We ask which of 9 crystals that contain sulfur has a formation energy of -0.397 eV/atom, within 0.020 eV/atom. The formation energy is calculated with PBE+D3 in GPAW, one candidate at a time. For every candidate, the mean atomic mass is known in advance and is given in the following table.

```
candidate	structure	mean atomic mass (u)
ZnS	zinc blende	49
GeSeS	P3m1	61
ZnHg3S4	P-43m	99
SnS2	Fd-3m	61
GaInSeS	R3m	74
In2SeS	P6_3mc	85
Zn4Te2SeS	P-42m	78
ZnS	rock salt	49
Mg3ZnS4	P4/mmm	33
```

The choice of candidates is guided by earlier results for crystals that contain sulfur, in which a higher mean atomic mass usually came with a higher formation energy.

We begin with Zn4Te2SeS, for which the calculation gives -0.572 eV/atom.

Since the value is too low, we move to a crystal with a higher mean atomic mass, namely In2SeS at 85 u. Its result is -0.577 eV/atom.

For In2SeS, the value moved the wrong way despite its mean atomic mass, which shows that other factors play a part. The search goes on. Being below the target, this result leads us to ZnHg3S4, which has a higher mean atomic mass of 99 u. The calculation returns -0.391 eV/atom.

That crystal meets the target within the tolerance, so the search concludes here, having taken three runs.